### Finding one of the crystals of space group P-4m2 that contain molybdenum with the wanted formation energy

Which of 10 crystals of space group P-4m2 that contain molybdenum has a formation energy of −0.229 eV/atom, within 0.005 eV/atom? To answer this, we calculated the formation energy of the candidates one at a time, with r2SCAN in the unnamed plane-wave code. Earlier calculations have already given the mean nearest-neighbour distance for every candidate, and these values are collected in the following table.

| candidate | mean nearest-neighbour distance (Å) |
|---|---|
| TaIr2Mo5 | 2.56 |
| NbIr2Mo5 | 2.57 |
| Pt2WMo5 | 2.56 |
| Al2RuMo5 | 2.52 |
| NbPt2Mo5 | 2.57 |
| TaPt2Mo5 | 2.56 |
| TiPt2Mo5 | 2.54 |
| Al2WMo5 | 2.55 |
| Al2W5Mo | 2.55 |
| TiIr2Mo5 | 2.54 |

For crystals of space group P-4m2 that contain molybdenum, previous results indicate that the formation energy tends to be higher where the mean nearest-neighbour distance is larger, and the choice of the next candidate followed this trend. For TaPt2Mo5, the first candidate, the formation energy turned out to be −0.181 eV/atom. The result was too high. We therefore chose a candidate with a smaller mean nearest-neighbour distance, Al2WMo5 with 2.55 Å, and obtained −0.231 eV/atom. This is the crystal that was sought, so the search ended here after two runs.